# A target density of states near the Fermi level among crystals of space group R32

One of 11 crystals of space group R32 is to be found whose density of states near the Fermi level is 0.47 states/eV per atom, to within 0.03 states/eV per atom. PBE calculations in CP2K treat one candidate at a time. The geometries come from a prior relaxation with PBEsol. Already known for every candidate is its mean atomic mass:

| candidate | mean atomic mass (u) |
|---|---|
| Zr3Nb2Al | 81.1 |
| Hf3Nb3Si2 | 108.8 |
| Zr3W3Sb2 | 133.6 |
| Zr3Hf2Al | 109.6 |
| Zr3Ti2Al | 66.1 |
| Ta3Nb3Si2 | 109.7 |
| VAlSe3 | 63.0 |
| LaTi2PbO6 | 53.8 |
| VAlS3 | 34.8 |
| YTiAl2O6 | 28.7 |
| SrZrFe2O6 | 38.7 |

Earlier results for crystals of space group R32 show that those with a higher mean atomic mass mostly have a higher density of states near the Fermi level. This guides the choice.

1. For Zr3Hf2Al, the first candidate, the density of states near the Fermi level is 0.90 states/eV per atom.
2. Since the value is too high, the next candidate has a lower mean atomic mass: Zr3Ti2Al, with 66.1 u. Result: 1.10 states/eV per atom.
3. Zr3Ti2Al moved the result away from the target, against the rule of thumb. So mean atomic mass is not all that counts. The search continues. To lower the result, the next crystal has a lower mean atomic mass: YTiAl2O6, 28.7 u, giving 0.27 states/eV per atom.
4. A linear estimate puts the target at a mean atomic mass of about 37.7 u. SrZrFe2O6, at 38.7 u, is the nearest remaining candidate and gives 0.45 states/eV per atom.

This matches the target of 0.47 states/eV per atom, so this crystal is the one sought. The search ends after four runs.